For ZrHfNbN3 (Imm2), the strain along [100] under uniaxial stress is sought at which the mean nearest-neighbour distance comes to 2.2082 Å (within 0.0006 Å). The runs use PBEsol in VASP. The accessible settings are limited to -2, -1, 0, +1 and +2 %.

At 0 % the first run gives 2.2133 Å. The result so far is too high. As stretching a crystal usually moves its atoms apart, the search moves to -2 %, which yields 2.2080 Å.

The result is close enough to 2.2082 Å, and the search is complete after two runs. By interpolation, the setting for exactly 2.2082 Å is about -1.92 %.